# Which of the crystals that contain oxygen has the wanted band gap

The task is to find, among 12 crystals that contain oxygen, a crystal with a band gap of 3.77 eV, to within 0.20 eV. Each candidate is calculated separately with WC in GPAW. The crystal structures were relaxed with r2SCAN before these calculations. Each candidate's mean atomic mass is already available. The table lists it.

| candidate | structure | mean atomic mass (u) |
|---|---|---|
| CuBO2 | P2_1/c | 27 |
| KNaSb2O6 | R3 | 40 |
| MgZrO3 | P4mm | 33 |
| ZrO2 | P4_2/nmc | 41 |
| RbO | Immm | 51 |
| CsFeMo2O8 | P-3m1 | 42 |
| La2AlBiO6 | P4/mmm | 61 |
| HfTi3O8 | I-42m | 38 |
| ScAsO4 | I4_1/amd | 31 |
| ZrTiSn2O6 | R3m | 47 |
| SrW2O6 | P-31m | 61 |
| MgSO4 | Cmcm | 20 |

Earlier results for crystals that contain oxygen suggest a rule. Those with a higher mean atomic mass mostly show a smaller band gap, and this steers the choice.

1. First we calculate RbO: the band gap is 1.91 eV.
2. This is too low, so the next candidate has a lower mean atomic mass: HfTi3O8, with 38 u. It gives 2.51 eV.
3. We need a higher value and therefore a lower mean atomic mass. The next candidate, ScAsO4 (31 u), yields 3.86 eV.

The calculation for ScAsO4 gives 3.86 eV, which meets the target. In total the search needed three runs.